# Tuning the lattice parameter c of VNi3 (I4/mmm) by pressure

At which pressure does the lattice parameter c of VNi3 (I4/mmm) reach 6.9859 Å, within 0.0030 Å? LDA calculations in CP2K are used to find out. Only 0, 1.5, 3, 4.5 and 6 GPa can be used as settings for the runs.

We start at 0 GPa and obtain 7.0311 Å. The current value is too high. It is known that pressure usually shortens the lattice parameters. Accordingly, 1.5 GPa comes next and yields 7.0178 Å. The last two runs, joined by a straight line, point to about 5.1 GPa. At 4.5 GPa, the nearest setting available, the result is 6.9932 Å. A straight line through the last two results puts the target near 5.4 GPa. We run the nearest available setting, 6 GPa, and get 6.9799 Å. Neither 4.5 GPa nor 6 GPa gives a result within the tolerance, although the target of 6.9859 Å lies between them and no setting exists in between. The best is 6 GPa, with 6.9799 Å. A straight line through both results meets the target at roughly 5.3 GPa.